Task: find the pressure at which MgSnN2 (R3m) has a mean nearest-neighbour distance of 2.0333 Å (tolerance 0.0020 Å). Calculations are run with SCAN in VASP. Only the settings 0, 2.5, 5, 7.5 and 10 GPa are available for calculation.

Run 1, at 0 GPa: 2.0459 Å. The value so far is too high. Since pressure usually brings the atoms closer together, the next setting was taken on the side this indicates: 5 GPa, which gave 2.0235 Å. A straight line through the last two runs reaches the target at about 2.8 GPa. The nearest available setting, 2.5 GPa, gives 2.0341 Å. This is within the tolerance, and the search ends.